## Crystals that contain copper: a search on mean nearest-neighbour distance

Target: a mean nearest-neighbour distance of 2.7754 Å, within 0.0200 Å. The candidates are 10 crystals that contain copper. We run PBEsol calculations in the unnamed code, one crystal after another.

We list the mean atomic mass of each candidate, which is already known.

| candidate | structure | mean atomic mass (u) |
|---|---|---|
| MgCu2SiS4 | Pmn2_1 | 38.47 |
| Cu4PdSn | C2 | 79.89 |
| NiCu2Ag | P2 | 73.41 |
| Ga2CuO4 | spinel | 38.14 |
| GaCuTe2 | P4/mmm | 97.12 |
| In4CuAu | P4/mmm | 119.97 |
| CaCuSb | P6_3/mmc | 75.13 |
| CuPtMo6 | Pm-3 | 104.29 |
| Cu2AgRu | I-4m2 | 84.01 |
| CdCuSeS | R3m | 71.75 |

Earlier results for crystals that contain copper show a trend. Those with a higher mean atomic mass mostly have a larger mean nearest-neighbour distance. We use this to guide the choice.

1. The first candidate is CdCuSeS. Its mean nearest-neighbour distance comes out as 2.5333 Å.
2. The value falls short. GaCuTe2 has a higher mean atomic mass, namely 97.12 u. We calculate it and get 2.7691 Å.

This crystal matches the target within the tolerance. The search is done.